The aim is to identify, among 8 crystals that contain titanium, a crystal with a transverse speed of sound of 3.4 km/s within 0.1 km/s, calculating the transverse speed of sound of one candidate after another with PET-OMat-S in UPET.

The following table gives, for each candidate, the volume per atom obtained in earlier calculations.

```
candidate         volume per atom (Å³)
HfTiCuAs3 (Pmm2)                17.324
TiPdSi2 (P2_1/m)                15.155
TiNbC2 (P4/mmm)                 10.857
TiVWC2 (R3m)                    11.224
Ti2WSiC4 (P3m1)                 12.538
Ti2PdIrSi4 (Pm)                 14.661
Ti2InW (P4/mmm)                 17.731
Hf4TiNbN6 (P3m1)                11.242
```

Among crystals that contain titanium, a larger volume per atom has generally gone together with a lower transverse speed of sound in earlier results, which helps to decide which candidate to try. The search opens with Ti2InW, for which the result is 2.7 km/s. That is too low, so a crystal with a smaller volume per atom is chosen next: TiPdSi2, whose volume per atom is 15.155 Å³. It gives 2.7 km/s. Since the result lies below the target, the next candidate should have a smaller volume per atom. The crystal Ti2PdIrSi4, with 14.661 Å³, gives 2.3 km/s. With Ti2PdIrSi4 the value went the wrong way, despite what the volume per atom suggested, so more than the volume per atom is at work here. Further candidates follow. As the result is too low, the search moves to a smaller volume per atom and takes Hf4TiNbN6 (11.242 Å³), which comes out at 3.4 km/s. This meets the target of 3.4 km/s within the tolerance, so this crystal is the match, after four runs.